At which pressure does the mean nearest-neighbour distance of MoSiC2 (P-4m2) come to 1.919 Å, within 0.001 Å? Calculations with AM05 in Quantum ESPRESSO are used to answer this. The available settings are limited to 0, 2.5, 5 and 7.5 GPa.

The search begins at 0 GPa, which gives 1.934 Å.

So far the result is too high. It is known that pressure usually brings the atoms closer together. This points to 2.5 GPa as the next setting, and it gives 1.927 Å.

The last two runs define a straight line that meets the target at about 5.4 GPa. Running at the nearest available setting, 5 GPa, gives 1.919 Å.

With 1.919 Å at 5 GPa, the target is reached. In total, three runs were needed.